Candidates are calculated one after another until one has a minimum direct gap of 7.470 eV, within 0.400 eV. The pool holds 11 crystals that contain rubidium. The method is G0W0@PBE in VASP. These calculations start from structures relaxed with r2SCAN. Already known for all candidates is the mean atomic mass. It appears in the table.

```
candidate   structure  mean atomic mass (u)
Rb2PtC2         P-3m1                 78.01
Rb2GeF6         Fm-3m                 39.73
RbPF6             R-3                 28.80
RbSbF6            R-3                 40.15
Rb2SiF6         Fm-3m                 34.78
RbNbN2           R-3m                 51.60
RbI         CsCl type                106.18
Rb2NbVO6        Fm-3m                 41.08
RbGeI3            R3m                107.76
CsRbNaYCl6      F-43m                 54.30
RbBrO3            R3m                 42.67
```

Among crystals that contain rubidium, a higher mean atomic mass mostly goes with a smaller minimum direct gap. This rule comes from earlier results. It is used to pick the next candidate.

The search starts with RbGeI3. The result is 1.473 eV.

A result that is too low calls for a lower mean atomic mass. The candidate Rb2PtC2 has 78.01 u. It yields 1.561 eV.

The value is too low. The search moves to a lower mean atomic mass. For Rb2GeF6, with 39.73 u, the result is 10.670 eV.

The linear estimate from the last two results is a mean atomic mass of roughly 53.18 u. CsRbNaYCl6, with 54.30 u, is the closest of those left, and its result is 7.689 eV.

This result meets the target of 7.470 eV. The search ends with this crystal.